### Screening crystals of space group I-4 for minimum direct gap

The aim is a crystal among 9 crystals of space group I-4 whose minimum direct gap is 3.5 eV, within 0.1 eV. The minimum direct gap is obtained with r2SCAN in VASP 6.6.1 for one candidate after another. Earlier calculations give the volume per atom for every candidate, as listed below.

| candidate | volume per atom (Å³) |
|---|---|
| Ba2WTeO8 | 16.920 |
| MgCuAgSiS4 | 19.988 |
| Zn2GaPN4 | 10.609 |
| AlGaIn2N4 | 13.039 |
| AlAsS4 | 24.140 |
| Ga2HgTe4 | 32.714 |
| MgHg4S5 | 25.368 |
| Ga2CuAuS4 | 19.824 |
| SrCaGaSbO6 | 11.902 |

For crystals of space group I-4, earlier results link the volume per atom to the minimum direct gap: where the volume per atom is larger, the minimum direct gap is mostly smaller. The choice of candidates follows this. First, AlGaIn2N4 is calculated: 1.4 eV. With the value too low, the next candidate is Zn2GaPN4, with a smaller volume per atom (10.609 Å³). It yields 3.4 eV. The crystal matches the target of 3.5 eV. The search ends after two runs.